For AlRu (CsCl type), the goal is a density of 8.23 g/cm³ within 0.02 g/cm³, and PBEsol calculations in Quantum ESPRESSO 7.5 are used to find the biaxial strain in the (110) plane that achieves it. Runs were possible at -1.6, -0.8, 0, +0.8 and +1.6 % and at no other settings, which limits the question to these points.

The first run, at 0 %, gives 8.07 g/cm³. The value so far was too low. Because stretching a crystal usually lowers its density, the next run used -0.8 %, which gave 8.16 g/cm³. A straight line through the last two runs reaches the target at about -1.42 %. The nearest available setting is -1.6 %, which gives 8.24 g/cm³. That is close enough to the target of 8.23 g/cm³, and the search is complete after three runs.

Each run described in this section appears in the table below, arranged in the order in which it was made.

| strain (%) | density (g/cm³) |
|---|---|
| 0 | 8.07 |
| -0.8 | 8.16 |
| -1.6 | 8.24 |